Which of 14 crystals of space group Cm has a formation energy of -0.68 eV/atom, within 0.05 eV/atom? We calculate the formation energy for one candidate at a time, with PBE in CP2K.

The table shows the mean nearest-neighbour distance for each candidate. These values come from earlier calculations.

| candidate | mean nearest-neighbour distance (Å) |
|---|---|
| Ga3In3Sb5P | 2.6493 |
| Al2InBN4 | 1.7777 |
| Si10GePb | 2.3963 |
| Ti4Nb4C5 | 2.1377 |
| Sc3AlInN5 | 2.1486 |
| MnZn5Te4Se2 | 2.5690 |
| TaNbAl2O8 | 1.8731 |
| ReWP4 | 2.2767 |
| Ge2SnTe2Se | 2.8290 |
| Al2InSb2As | 2.6025 |
| GeSnSb2Te3Se2 | 2.8060 |
| Ga2In4As3P3 | 2.5370 |
| AlGa3AsP3 | 2.4006 |
| Al3In3Sb2As2P2 | 2.5290 |

Earlier results for crystals of space group Cm show a pattern. Those with a larger mean nearest-neighbour distance mostly have a higher formation energy. We use this to choose the next candidate. First we calculate GeSnSb2Te3Se2. Its formation energy is -0.16 eV/atom. Too high. We need a smaller mean nearest-neighbour distance, so we take MnZn5Te4Se2 (2.5690 Å). It gives -0.59 eV/atom. Linear estimate puts the mean nearest-neighbour distance at about 2.5194 Å, so Al3In3Sb2As2P2 (2.5290 Å) is next. It gives -0.28 eV/atom. The result for Al3In3Sb2As2P2 moved away from the target, against the rule of thumb. So the mean nearest-neighbour distance is not all that counts. We continue the search. With the result too high, the next pick was Si10GePb, whose mean nearest-neighbour distance was smaller at 2.3963 Å. It gave 0.12 eV/atom. The rule of thumb did not work for Si10GePb. Its result lies further from the target. The mean nearest-neighbour distance is only part of the story. We go on. Since the value lay above the target, the next candidate was Ti4Nb4C5, which has a smaller mean nearest-neighbour distance of 2.1377 Å, and its calculation returned -0.71 eV/atom. The result is close enough to -0.68 eV/atom, and the search stops here.